### A crystal with the wanted maximum zone-centre phonon frequency without LO shift among crystals of four elements

Using MACE 0.3.16 with MACE-MPA-0, I went through 11 crystals of four elements one at a time to find one with a maximum zone-centre phonon frequency without LO shift of 228 cm⁻¹, within 20 cm⁻¹.

For reference, the mean atomic mass of each candidate, known beforehand:

| candidate | structure | mean atomic mass (u) |
|---|---|---|
| Au2PtSnO4 | P-3m1 | 96.47 |
| Ba2Ge2SO5 | Pmm2 | 53.20 |
| CaCd2SbP | P3m1 | 83.53 |
| Sc2SnPbO6 | R-3 | 51.18 |
| Zr3Ti4TaSi8 | Pmm2 | 54.42 |
| Ti2NiPtSn2 | R3m | 97.82 |
| K2MgGeO4 | F-43m | 29.89 |
| CaZnCdS3 | P3m1 | 52.34 |
| LaLuBiP | R3m | 138.46 |
| RbLaZr2O6 | Amm2 | 50.28 |
| TaSi2SnC2 | Imm2 | 63.31 |

For crystals of four elements, previous results show the maximum zone-centre phonon frequency without LO shift is mostly lower where the mean atomic mass is higher. We use this to pick the next candidate. I started with RbLaZr2O6, which gives a maximum zone-centre phonon frequency without LO shift of 750 cm⁻¹. That's too high, so next is a crystal with a higher mean atomic mass: LaLuBiP, at 138.46 u. It gives 223 cm⁻¹. This result fits, so this crystal is the answer and the search ends.